The task: find, among 16 crystals of three elements, one with a band gap of 1.98 eV, to within 0.20 eV. Each candidate is calculated separately with PBE+D3(BJ) in CP2K 2026.2. The crystal structures were relaxed beforehand with PBE.

For every candidate, we already know the mean atomic mass:

\begin{tabular}{lr}
\hline
candidate & mean atomic mass (u) \\
\hline
ZnSnO3 (R-3) & 46 \\
Hg3SeS2 (P3m1) & 124 \\
Na6MgO4 (P6\_3mc) & 21 \\
CuAuSn (I4/mmm) & 126 \\
LaLuS3 (P2\_1/m) & 82 \\
LuAlO3 (R32) & 50 \\
GaInO3 (R32) & 47 \\
Mg3Zn2O5 (C2/m) & 28 \\
Ag2BrCl (R-3m) & 83 \\
AlInS3 (R-3c) & 48 \\
SnSiO4 (P2\_1) & 35 \\
ZnCd3Se4 (P-43m) & 90 \\
MgCd2O3 (Cmc2\_1) & 50 \\
MgZnO2 (P3m1) & 30 \\
Ga5AsP4 (Cm) & 55 \\
Rb3BrCl2 (P-6m2) & 68 \\
\hline
\end{tabular}

Earlier results for crystals of three elements show that a higher mean atomic mass mostly goes with a smaller band gap. This guides the choice.

The search begins with Hg3SeS2, which gives 0.00 eV.

The result is below the target. Next: a crystal with a lower mean atomic mass, namely LaLuS3 (82 u). Result: 1.83 eV.

So the search ends with this crystal, close enough to 1.98 eV.